The question was which of 10 crystals of three elements had a minimum direct gap of 6.4 eV, within 0.2 eV. We calculated the minimum direct gap one candidate at a time, with HSE06@PBE in GPAW 26.7.0. The crystal structures had been relaxed with PBE before these calculations.

We already had the mean atomic mass of all candidates. Here it is.

```
candidate         mean atomic mass (u)
Rb2PbO3 (Cmc2_1)                  71.0
WSnO5 (Pmm2)                      54.6
CaZrO3 (P4mm)                     35.9
AlAsO3 (R3m)                      30.0
Ga2HgTe4 (I-4)                   121.5
GaAsO4 (P3_121)                   34.8
MgSiN2 (R-3m)                     20.1
MgCdS2 (R3m)                      50.2
AlNO4 (P3_121)                    17.5
KGaF4 (I4/mcm)                    30.8
```

Among crystals of three elements, a higher mean atomic mass had mostly gone with a smaller minimum direct gap in earlier results. We used this to choose. The search began with AlNO4, which gave 7.6 eV. Above the target. A crystal with a higher mean atomic mass was needed. We took GaAsO4 (34.8 u), which gave 5.0 eV. We drew a straight line through the last two results. It reached the target at a mean atomic mass of about 25.5 u. The closest remaining candidate was AlAsO3 (30.0 u). It gave 5.8 eV. Too low. The next candidate needed a lower mean atomic mass. MgSiN2 had 20.1 u and gave 6.4 eV. This crystal met the target of 6.4 eV. The search ended.